Finding, among crystals of space group R-3m, a crystal that meets a required density of states near the Fermi level

We seek, among 9 crystals of space group R-3m, a crystal with a density of states near the Fermi level of 0.442 states/eV per atom to within 0.008 states/eV per atom. Each candidate is calculated in turn with PBEsol, using VASP. It should be said that the structures were not relaxed in these calculations but had been relaxed beforehand with r2SCAN.

What is known in advance is the mean atomic mass of each candidate, set out below.

```
candidate  mean atomic mass (u)
CdPbTe2                   143.7
Al2Cu5Pt                   70.8
NaAu4Sb2                  150.6
Nb3Ru2N5                   55.1
NaPd4Sb2                   98.9
NaCu4Sb2                   74.4
Ti2Nb3N5                   44.4
Al2Cu5Rh                   59.3
Al2Cu5Ag                   59.9
```

Earlier results for crystals of space group R-3m show that those with a higher mean atomic mass mostly have a lower density of states near the Fermi level. This guides the choice among the candidates. The first candidate is NaAu4Sb2, whose density of states near the Fermi level comes out as 0.263 states/eV per atom. To raise the result, a crystal with a lower mean atomic mass is chosen, namely NaCu4Sb2 at 74.4 u, and it yields 0.257 states/eV per atom. That NaCu4Sb2 moves the result away from the target runs against the rule of thumb and indicates that more than the mean atomic mass is involved. The search continues from here. Since the result falls short of the target, we turn to a lower mean atomic mass and take Ti2Nb3N5, with 44.4 u, which gives 0.447 states/eV per atom. This is the crystal that was sought, and the search ends here.